# How the pressure can be chosen to give MoN (P6_3/mmc) a set density

Our aim is to find the pressure at which MoN (P6_3/mmc) has a density of 9.31 g/cm³, within 0.02 g/cm³. To this end we carry out a series of PET-OMAD-S calculations in UPET. Here the choice is limited: a run can be performed at 0, 4, 8 and 12 GPa, and at no other setting.

Starting at 12 GPa, we obtain 9.61 g/cm³.

To correct a value that is too high, we use the fact that pressure raises the density. It points to 4 GPa as the next setting, for which we find 9.41 g/cm³.

Fitting a straight line to the last two points, we expect the target at about 0.0 GPa, so the next run is at 0 GPa, the nearest available setting. It yields 9.30 g/cm³.

Since this is within the tolerance of the target, the search ends at this point.